I look for the biaxial strain in the (110) plane that gives LaCuSeO (P4/nmm) a volume per atom of 18.174 Å³, within 0.040 Å³. Method: PBE, run in VASP 6.6.1. I can only run the calculation at -2, -1, 0, +1 and +2 %.

First run, at -2 %: 17.946 Å³. The value so far is too low. Since stretching a crystal usually gives it more volume, I moved to -1 %, which gave 18.156 Å³. This is close enough to 18.174 Å³. The search ends after two runs.